Using the chgnet package at the CHGNet 0.3.0 level, we calculate the maximum zone-centre phonon frequency without LO shift of 11 crystals that contain indium one at a time until a value of 223.89 cm⁻¹, within 20.00 cm⁻¹, is found.

Earlier calculations provide the volume per atom for every candidate, as summarised in the following table.

| candidate | structure | volume per atom (Å³) |
|---|---|---|
| In2PN | P3m1 | 20.7 |
| InFe2BiO6 | R3 | 12.3 |
| AlInAs2 | R3m | 26.3 |
| YIn3 | Cu3Au type | 25.2 |
| Ca3In | Fm-3m | 32.3 |
| GaInP2 | R-3m | 19.4 |
| GaInSbAs | P3m1 | 29.8 |
| AlInAs2 | P-4m2 | 26.3 |
| InN | Pa-3 | 15.1 |
| InAgO3 | R3m | 13.4 |
| GaInCdO4 | R3m | 13.4 |

For crystals that contain indium, earlier data suggest that the maximum zone-centre phonon frequency without LO shift is mostly lower where the volume per atom is larger, which is used to direct the search.

For the first candidate, GaInSbAs, the calculated maximum zone-centre phonon frequency without LO shift is 150.53 cm⁻¹. With the value too low, a smaller volume per atom is sought, and AlInAs2 (R3m) (26.3 Å³) is selected. It returns 200.92 cm⁻¹. Joining the two most recent results with a straight line indicates a volume per atom of roughly 24.7 Å³. YIn3, at 25.2 Å³, is the closest remaining choice and returns 70.25 cm⁻¹. Contrary to expectation, YIn3 takes the result further from the target. The volume per atom is thus not all that matters, and the search proceeds. With the value too low, a smaller volume per atom is sought, and GaInP2 (19.4 Å³) is selected. It returns 211.64 cm⁻¹. The target is reproduced within the tolerance, and this crystal is accordingly selected.